# A crystal with the wanted electron affinity among films that contain sulfur

Among 13 films that contain sulfur, I looked for one with an electron affinity of 3.900 eV, within 0.090 eV, calculating one at a time with r2SCAN in GPAW 26.7.0.

From calculations done before, the band gap of each candidate is as follows:

```
candidate	crystal structure	film	band gap (eV)
ZnHgSeS(11-20)	P3m1	8.1 Å	1.8
CuAgS(010)	Cmcm	10.1 Å	0.6
BiSI(010)	Pnma	4.2 Å	2.6
CsLuS2(11-20)	R-3m	5.9 Å	2.2
CdPbSeS(11-20)	P3m1	4.1 Å	1.1
HfTiS4(010)	Pc	6.2 Å	1.5
CuInS2(110)	I-42d	5.8 Å	1.2
Cu2GeS3(100)	Imm2	9.4 Å	0.4
Cd5Se2S3(010)	Cm	4.2 Å	2.4
MgS2(11-20)	R-3m	7.9 Å	1.5
Zn3TeSeS(100)	Imm2	8.1 Å	2.0
BeS(10-10)	wurtzite	14.8 Å	4.0
Cd2TeS(11-20)	R3m	6.5 Å	1.9
```

For films that contain sulfur, previous results suggest that the band gap and the electron affinity mostly move in opposite directions. Candidates with a larger band gap should therefore have a smaller electron affinity, and I chose on that basis.

1. Starting with ZnHgSeS(11-20), I got an electron affinity of 4.323 eV.
2. Since the result was too high, I moved to a crystal with a larger band gap, CsLuS2(11-20) (2.2 eV), and got 1.802 eV.
3. A linear estimate from the last two results gives a band gap of about 1.9 eV. The nearest candidate still left was Cd2TeS(11-20) (1.9 eV), which gave 3.862 eV.

This one fits, and the search ended after three runs.